Calculations with PBE, done in VASP, are used to find the strain along [010] under uniaxial stress at which the density of ZrHfO4 (Pc) comes to 8.039 g/cm³, within a tolerance of 0.007 g/cm³. For reference, the available settings are -2, -1, 0, +1 and +2 %, and no others.

At 0 %, the first calculation yields 8.079 g/cm³. The value so far is too high. Since stretching a crystal usually lowers its density, the next run moves to +1 %, which gives 8.042 g/cm³. That is close enough to the target of 8.039 g/cm³, and the search stops here.